### Searching antimony-doped crystals for a target maximum gap near the Fermi level

We look among 10 antimony-doped crystals for a maximum gap near the Fermi level of 0.930 eV within 0.020 eV, calculating one candidate after another with r2SCAN+rVV10 in VASP.

Earlier calculations give the change in volume per atom of each candidate:

| candidate | crystal structure | defect | change in volume (%) |
|---|---|---|---|
| W2Te2SeS | P3m1 | Sb-doped, cell of 24 atoms | -0.17 |
| Ga2TeSe | P6_3mc | Sb-doped, +0.8% biaxial strain in the (0001) plane, cell of 32 atoms | -0.68 |
| WMoTeSe3 | Cm | Sb-doped, cell of 24 atoms | 0.84 |
| Cd3HgTe4 | R3m | Sb-doped, cell of 32 atoms | -0.34 |
| Sc2Ge2Te5 | P-3m1 | Sb-doped, cell of 36 atoms | -0.84 |
| WSe2 | P6_3/mmc | Sb-doped, cell of 24 atoms | 1.46 |
| Si3Ge4Sn | P-43m | Sb-doped, cell of 32 atoms | -0.13 |
| Ge4SnTe4S | R3m | Sb-doped, cell of 30 atoms | -1.77 |
| CdH2O2 | P-3m1 | Sb-doped, cell of 45 atoms | 2.54 |
| WSeS | P-6m2 | Sb-doped, cell of 24 atoms | 2.16 |

For antimony-doped crystals, earlier results link a larger change in volume per atom mostly to a larger maximum gap near the Fermi level. The next candidate is picked accordingly.

The first run, for Sb-doped WSe2, gives 1.046 eV.

The result is too high. Sb-doped WMoTeSe3, with the smaller change in volume per atom of 0.84 %, follows and gives 0.919 eV.

This is the crystal sought. The search took two runs.